This entry looks for the share of Te replaced by Se at which Te (P3_121) has a lattice parameter b of 4.076 Å, within 0.008 Å. The runs use PBEsol in GPAW. The choice of setting is limited to 0, 16.7, 66.7, 83.3 and 100 %.

Starting at 0 % gives a value of 4.295 Å. The first run sat at the edge of the available settings. It came out too high. Settings on only one side are left to try. The run with 66.7 % gives 4.096 Å. The last change moved the value the right way. Going further, to 83.3 %, gives 4.076 Å. That is within the allowed distance from 4.076 Å. The search is complete.